We are given 14 crystals of four elements and wish to find one whose effective electron mass lies within 0.050 mₑ of 1.561 mₑ. The effective electron mass is computed for a single candidate at a time, with PBE in GPAW 26.7.0. It should be borne in mind that the atomic positions and cell shapes come from a prior relaxation with PBEsol.

For each candidate the band gap has been calculated before, and the values are listed in the table.

| candidate | structure | band gap (eV) |
|---|---|---|
| Al2TlAgF8 | I4/mmm | 3.05 |
| SrCaTi2O6 | Amm2 | 2.14 |
| Cs2Ge2Br3Cl3 | P4mm | 0.54 |
| MnIn2CdCl6 | R3 | 1.82 |
| MgZn2CdSe4 | Pm | 1.32 |
| Y2MoGeS8 | I-4m2 | 0.71 |
| Ba2ZrTiO6 | Fm-3m | 2.39 |
| ZnCd3Se2S2 | Cmm2 | 0.97 |
| AlGaIn2Te6 | P1 | 0.62 |
| SrTi2PbO6 | Fm-3m | 2.00 |
| BaSr2Ti3O9 | Cmmm | 1.87 |
| MgCd3Se2S2 | Cmm2 | 1.29 |
| Cs2Ge2I3Cl3 | P-4m2 | 0.41 |
| Y3AlGa2N6 | Cm | 1.66 |

Previous results for crystals of four elements suggest that a larger band gap generally accompanies a larger effective electron mass. The choice of candidate is guided by this.

We begin with Y2MoGeS8, and its effective electron mass is found to be 0.528 mₑ. To bring the value up, we move to Ba2ZrTiO6, whose band gap of 2.39 eV is larger. Its result is 0.610 mₑ. The result is below the target. The next candidate should have a larger band gap, and Al2TlAgF8, at 3.05 eV, gives 1.527 mₑ. That matches the target of 1.561 mₑ, so this crystal is the one sought.